One candidate at a time, HSE06 calculations in the unnamed plane-wave code give the band gap of 14 crystals that contain lanthanum, until one reaches 4.50 eV within 0.20 eV. These calculations start from structures relaxed with another method, r2SCAN. The known mean atomic mass of the candidates is as follows.

```
candidate              mean atomic mass (u)
LaAl2AsO6 (R32)                          36
LaYO3 (P-3m1)                            55
La2BiTe (I4_1/amd)                      154
La2ZnSiO6 (R-3)                          47
KLaZr2O6 (P4/mmm)                        46
LaAl2BiO6 (R32)                          50
LaGa2BiO6 (I-42m)                        58
LaMnSbO (P4/nmm)                         83
LaCuAuGe2 (I-4m2)                       109
LaNiBi (half-Heusler)                   136
La2YO2 (I4/mmm)                          80
La2YCu3O6 (C2/m)                         54
La3AlO (Pm-3m)                           92
LaYGa2O6 (I-42m)                         46
```

In crystals that contain lanthanum, the band gap is mostly smaller when the mean atomic mass is higher, as earlier results show. The search uses this trend to pick candidates. The first candidate is LaNiBi, with a band gap of 0.59 eV. The result is too low, so the next candidate has a lower mean atomic mass: LaMnSbO, with 83 u. It gives 1.23 eV. Since the value is below the target, a crystal with a lower mean atomic mass is chosen next. This is KLaZr2O6, at 46 u, and it gives 4.55 eV. This crystal meets the target of 4.50 eV, found after three runs.